## Films that contain aluminium: selection by electron affinity

The task is to find which of 12 films that contain aluminium has an electron affinity of 4.3 eV, within 0.1 eV. Single-candidate runs with PBE in CP2K 2026.2 are used.

The candidates and their band gap, taken from earlier calculations:

| candidate | crystal structure | film | band gap (eV) |
|---|---|---|---|
| AlP(10-10) | wurtzite | 16.8 Å | 1.9 |
| AlInCdO4(11-20) | R3m | 8.4 Å | 1.1 |
| GaAlAs2(11-20) | R3m | 4.1 Å | 1.8 |
| AlGa4As5(010) | Cm | 8.2 Å | 1.1 |
| ScAl2Ga3N6(10-10) | P31m | 14.6 Å | 2.2 |
| Al3In2Sb5(11-20) | R3m | 4.5 Å | 1.3 |
| KAlClF3(100) | – | 7 Å, Cl at the surface | 5.1 |
| Al3GaIn2N6(10-10) | P31m | 4.9 Å | 0.7 |
| ScAl2InO6(010) | P2_1/c | 5.1 Å | 2.2 |
| Al2O3(0001) | R-3c | 4.4 Å | 3.4 |
| AlGaAsN(11-20) | P3m1 | 5.3 Å | 0.8 |
| AlAgTeSe(010) | Cc | 4.4 Å | 2.6 |

Trend for films that contain aluminium from earlier results: larger band gap, mostly smaller electron affinity. The search follows this trend.

First, AlGa4As5(010) is calculated, giving 3.8 eV. This is too low, so a crystal with a smaller band gap is next: Al3GaIn2N6(10-10), with a band gap of 0.7 eV. It gives 4.2 eV. This is within the tolerance of the target, so this crystal is the one sought.